### Which share of C replaced by N brings SiC (zinc blende) to the desired lattice parameter a

The question was at which share of C replaced by N the lattice parameter a of SiC (zinc blende) comes to 4.3720 Å, within 0.0020 Å. I answered it by calculations with PET-OMat-S in UPET. Only the settings 0, 3.7, 6.25 and 12.5 % can be run, and no values in between.

The first run, at 3.7 %, gave 4.3681 Å. Since the value was too low and the direction was not yet known, I made a second run at 0 %, obtaining 4.3761 Å. The target of 4.3720 Å falls between the results for the neighbouring settings 0 % and 3.7 %. Since neither result is within the tolerance, no setting qualifies. The best available is 3.7 %, with 4.3681 Å, and a linear estimate between the two results gives about 1.9 %.